## Films with (001) faces: selection by surface energy

For 12 films with (001) faces, the question is which one reaches a surface energy of 0.88 J/m² within 0.09 J/m². One candidate after another is calculated with PBE, using Quantum ESPRESSO. Earlier calculations give the mean nearest-neighbour distance of each candidate, as listed below.

```
candidate       crystal structure    film  mean nearest-neighbour distance (Å)
Sr2ZrHfO6(001)             P2_1/c   8.8 Å                                2.120
Ta2VC3(001)                  Immm   4.7 Å                                2.137
Au(001)                       fcc  12.5 Å                                2.924
Ga2O3(001)                   C2/m  17.1 Å                                1.875
ZrTi2N3(001)                 Immm  13.9 Å                                2.113
Ru2SiGe(001)                 P2_1   4.8 Å                                2.448
Cd(001)                       fcc  13.5 Å                                3.179
SnTe(001)               rock salt  19.2 Å                                3.023
LaAs(001)               rock salt  15.5 Å                                3.053
Sc5PN4(001)                  I4/m   4.8 Å                                2.162
Ni3Pd2(001)                  Immm   6.8 Å                                2.490
ZrSnO4(001)              I4_1/amd   5.2 Å                                2.041
```

Guided by earlier results for films with (001) faces, in which a larger mean nearest-neighbour distance mostly came with a lower surface energy, the search picks its candidates accordingly.

1. First in line is Ru2SiGe(001). Its calculated surface energy is 1.99 J/m².
2. Because the last result is too high, Au(001) is chosen next for its larger mean nearest-neighbour distance, 2.924 Å. It yields 0.90 J/m².

Since its value falls within the tolerance, this crystal is the one sought.